# Searching films with (100) faces for a target work function

The target is a work function of 5.65 eV, within 0.08 eV. There are 8 films with (100) faces to choose from. Candidates are calculated one by one, using LDA in the unnamed plane-wave code. Earlier calculations give the mean nearest-neighbour distance of each candidate. The table lists them.

```
candidate,crystal structure,film,mean nearest-neighbour distance (Å)
WMoSi4(100),Cmmm,6.7 Å,2.5297
Nb2MoN3(100),Cmcm,13.1 Å,2.1141
Cu3Pt(100),P2/m,4.2 Å,2.4280
TiVO4(100),Cmmm,6.4 Å,1.8021
TiIrO4(100),–,"10 Å, O at the surface",1.9045
Ti2Ta3WSi6(100),–,"10 Å, W at the surface",2.5069
TiGe2(100),Fddd,3.7 Å,2.4924
CuRhF8(100),Imm2,9.3 Å,1.7870
```

Earlier results cover films with (100) faces. In them, the work function is mostly smaller where the mean nearest-neighbour distance is larger. This helps decide which candidate to try. First comes Ti2Ta3WSi6(100). Its result is 4.55 eV. The value falls short. So the search moves to a smaller mean nearest-neighbour distance. Next is Cu3Pt(100), with 2.4280 Å. It yields 5.59 eV. The search ends here. This crystal is the one sought.